**Finding a crystal with a chosen ionisation energy among films that contain gallium**

Which of 11 films that contain gallium has an ionisation energy of 5.285 eV, within 0.070 eV? We calculate the ionisation energy with PBEsol in GPAW, one candidate after another.

Earlier calculations give the band gap of each candidate, as the following table lists.

| candidate | crystal structure | film | band gap (eV) |
|---|---|---|---|
| GaInTeS(100) | Pmn2_1 | 8.2 Å | 0.47 |
| GaF3(10-10) | R-3c | 5.7 Å | 3.67 |
| GaIn2Sb3(010) | Imm2 | 20.3 Å | 0.22 |
| AlGaS3(100) | C2/m | 22.7 Å | 0.78 |
| GaAgTe2(110) | I-42d | 11.1 Å | 1.24 |
| GaInS2(100) | Pmn2_1 | 3.8 Å | 1.13 |
| Ga5Sb4As(100) | I-4 | 14.3 Å | 0.61 |
| Ga3InP4(010) | Cm | 7.8 Å | 1.24 |
| AlGa4As5(11-20) | R3m | 4.0 Å | 1.59 |
| Ga3InC3(11-20) | P-6m2 | 3.4 Å | 0.45 |
| LiGaGe(11-20) | P6_3mc | 4.2 Å | 0.19 |

Among films that contain gallium, a larger band gap mostly goes with a higher ionisation energy, according to earlier results. The search uses this to pick the next candidate.

1. We calculate LiGaGe(11-20) first and obtain 3.682 eV.
2. To bring the result up, we take a crystal with a larger band gap, namely GaAgTe2(110) at 1.24 eV. Its result is 5.174 eV.
3. The result is too low. A larger band gap points to AlGa4As5(11-20), with 1.59 eV, and the calculation gives 5.335 eV.

With this value within the tolerance, the search has found its crystal after three runs.